### The strain along [110] under uniaxial stress needed for a chosen transverse strain in ZnNi (P4/mmm)

For ZnNi (P4/mmm), which strain along [110] under uniaxial stress brings the transverse strain to -0.18 %, within 0.04 %? We calculate it with optB88-vdW, using CP2K 2026.2. The settings we can actually compute are -1, -0.5, +0.5 and +1 %, and no others.

Run one, at -1 %: 0.39 %. We are too high at the moment. We know that a crystal that is stretched in one direction usually shrinks across it. That points to -0.5 %, which gives 0.20 %. Fit a straight line to the last two results and the target lands at roughly +0.50 %. At +0.5 %, the nearest setting, we get -0.19 %. That lands within the tolerance around the target -0.18 %, and we stop.

The table below lists every run described above, in the order they were made.

| strain (%) | transverse strain (%) |
|---|---|
| -1 | 0.39 |
| -0.5 | 0.20 |
| 0.5 | -0.19 |